We search for the share of Ga replaced by B that brings the lattice parameter c of Sc2AlGaN4 (P3m1) to 10.50 Å within 0.02 Å, using PBEsol in VASP. The available runs cover 0, 33.3, 66.7 and 100 % and no settings in between.

The search begins at 33.3 %, which gives 10.40 Å. Too low. Since one point does not fix the direction, a second run at 66.7 % follows and yields 10.31 Å. That moves away from the target, so we switch to 0 % on the other side and get 10.50 Å. This lies within the tolerance around the target of 10.50 Å, so the search stops after three runs.